The aim is to find the strain along [0001] under uniaxial stress that brings the uniaxial stress of Mg2ZnO3 (P-3m1) to 2.48 GPa within 0.50 GPa. We calculate this with r2SCAN in the unnamed plane-wave code. We compute this quantity only at -1.6, -0.8, +0.8 and +1.6 %.

At -0.8 %, the calculation yields -2.56 GPa.

With the current value too low, we turn to +1.6 %, because more stretching needs more tensile stress. This run yields 5.06 GPa.

A straight line through the last two runs reaches the target at about +0.79 %. The nearest available setting, +0.8 %, gives 2.52 GPa.

This result lies within the tolerance, and the search ends.

The table below lists all runs described above in the order in which we performed them.

<table>
<tr><th>strain (%)</th><th>uniaxial stress (GPa)</th></tr>
<tr><td>-0.8</td><td>-2.56</td></tr>
<tr><td>1.6</td><td>5.06</td></tr>
<tr><td>0.8</td><td>2.52</td></tr>
</table>